# Setting the strain along [001] under uniaxial stress to match a wanted volume per atom for YPtBi (half-Heusler)

At what strain along [001] under uniaxial stress does YPtBi (half-Heusler) reach a volume per atom of 24.348 Å³, to within 0.010 Å³? To find out, we run PBEsol calculations in GPAW at several settings. The set of settings that can be run is fixed to -0.8, 0, +0.8 and +1.6 %.

We start at +0.8 % and get 24.495 Å³.

Running 0 % next gives 24.419 Å³. This setting was chosen because the value was too high and stretching a crystal usually gives it more volume.

The last two results, joined by a straight line, point to about -0.75 %. Running at the nearest available setting, -0.8 %, gives 24.344 Å³.

This meets the target within the tolerance. The search took three runs in total.